Which of 12 crystals of three elements has an effective hole mass of 1.7 mₑ, to within 0.1 mₑ? I answer it with PBEsol in SIESTA 5.4.2, one candidate after another.

We already have the band gap for every candidate from earlier calculations. They are:

| candidate | band gap (eV) |
|---|---|
| ZrAlAu (half-Heusler) | 0.44 |
| ZnSiO3 (R-3) | 3.93 |
| NbCu3S4 (P-43m) | 1.68 |
| Pb5Te4S (I4/mmm) | 0.38 |
| TiSnO3 (cubic perovskite) | 1.00 |
| Sc2AsN (Cm) | 1.02 |
| ScAl2N3 (Cm) | 2.57 |
| Mg3Te2Se (Immm) | 0.47 |
| LiGaO2 (I4_1/amd) | 3.07 |
| La2PbS4 (I-42d) | 2.07 |
| CaTlBr3 (cubic perovskite) | 3.19 |
| RbYTe2 (R-3m) | 1.17 |

Among crystals of three elements, a larger band gap mostly goes with a larger effective hole mass, according to earlier results. That guides which candidate I try. La2PbS4 goes first, at 0.9 mₑ. The value is too low. Next is CaTlBr3, with a larger band gap of 3.19 eV, and it gives 1.6 mₑ. This meets the target 1.7 mₑ within the tolerance, and the search ends with this crystal.